Target for Li2CdSiSe4 (I-4): a mean nearest-neighbour distance of 2.4340 Å, within 0.0009 Å. I change the biaxial strain in the (001) plane and calculate each setting with PET-OMat-S in UPET 0.3.1. For this, I am restricted to runs at -1.2, 0, +1.2 and +2.4 %.

At 0 % the result is 2.4216 Å. The current value is too low, and stretching a crystal usually moves its atoms apart. That points me to +2.4 %, which came out at 2.4341 Å. Good enough: the result is within tolerance, and I made two runs in total. For exactly 2.4340 Å, interpolation between runs gives a setting of about +2.38 %.